**Finding the biaxial strain in the (010) plane that gives Al6GaP7 (Cm) the wanted minimum direct gap**

The question addressed here is at which biaxial strain in the (010) plane the minimum direct gap of Al6GaP7 (Cm) reaches 1.785 eV, within 0.020 eV, and calculations with the unnamed plane-wave code at the r2SCAN level are used to answer it. It should be kept in mind that the available settings are limited to -3, -2, -1 and 0 %.

A calculation at 0 % provides the starting value of 2.232 eV. A value that is too high at the very end of the range leaves only the settings on one side to be tried, and the search accordingly moved to -2 %, where the result was 1.960 eV. Drawing a straight line through the last two points suggests roughly -3.3 %, so the run is made at the nearest setting, -3 %, which yields 1.774 eV. As this result falls within the tolerance around the target of 1.785 eV, the search stopped at this point.

For reference, the table below lists every run discussed so far, arranged in the sequence in which it was performed.

```
strain (%)	minimum direct gap (eV)
0	2.232
-2	1.960
-3	1.774
```